### Searching crystals that contain tin for a target density

Which of 14 crystals that contain tin has a density of 8.9 g/cm³, within 0.3 g/cm³? The density is calculated with rSCAN in VASP, one candidate at a time. Known for all candidates is the mean atomic mass, listed here:

```
candidate    structure  mean atomic mass (u)
Si5Sn           Cmc2_1                    43
CaSnB2O6           R-3                    28
Si3Sn             Fmm2                    51
Cd3Ag2Sn          C2/m                   112
Ge3Sn             P3m1                    84
ZrTiSn2O6         P4mm                    47
Si2GeSnO8         Immm                    31
CsSnIBr2        P4/mmm                   108
HfSnSe4           Cmmm                   102
NdAu2Sn2        I4/mmm                   155
Ni2CuSn        Heusler                    75
Si3Ge2SnN8          C2                    33
CuAu2Pd3Sn6      P-3m1                   124
TiSnO4            Pnc2                    38
```

The choice rests on earlier results for crystals that contain tin, in which a higher mean atomic mass mostly comes with a higher density.

Ge3Sn comes first. Its density is 5.4 g/cm³. That is too low, so a crystal with a higher mean atomic mass comes next: NdAu2Sn2, with 155 u. It gives 10.5 g/cm³. A straight line through the last two results puts the target at a mean atomic mass of about 133 u. Of those left, CuAu2Pd3Sn6 comes nearest (124 u), and it gives 10.0 g/cm³. That is too high, so a crystal with a lower mean atomic mass comes next: HfSnSe4, with 102 u. It gives 6.4 g/cm³. By a straight line through the last two results, the target lies at a mean atomic mass of roughly 117 u. Next is Cd3Ag2Sn (112 u), with a result of 9.0 g/cm³. This crystal meets the target within the tolerance, which ends the search.